Calculations with PBE in VASP are used to locate the strain along [010] under uniaxial stress at which the volume per atom of CdSnO3 (C2/m) reaches 14.584 Å³ to within 0.010 Å³. Runs are limited to -2.4, -1.2, 0, +1.2 and +2.4 %, and no intermediate settings are available.

At 0 %, the starting point, the result is 14.460 Å³. Physically, stretching a crystal usually gives it more volume. As the value so far is too low, the next run was made with +2.4 %, which yields 14.587 Å³. With this, the target of 14.584 Å³ is met within the tolerance, and the search stops here.